For InHgPSe (R3m), we look for the thickness of a film with (11-20) faces that brings the band gap to 0.97 eV, within 0.02 eV. Each setting is calculated with r2SCAN+SOC, using the unnamed code. These values rest on structures relaxed earlier with HSE06. The available settings are 6.3, 8.4, 10.5 and 12.6 Å. Runs at other values are not possible.

The first run, at 6.3 Å, gives 1.33 eV.
Next run: 8.4 Å, which gives 1.29 eV. It was chosen because the first run used a setting at one end of the range and gave too high a value, so all remaining candidates lie on one side.
The value came closer but is still short of the target, so we continue to 12.6 Å and get 0.96 eV.
Since this lies within the tolerance, the setting is accepted and the search ends.

All runs from this search are collected below in the order they were carried out.

| thickness (Å) | band gap (eV) |
|---|---|
| 6.3 | 1.33 |
| 8.4 | 1.29 |
| 12.6 | 0.96 |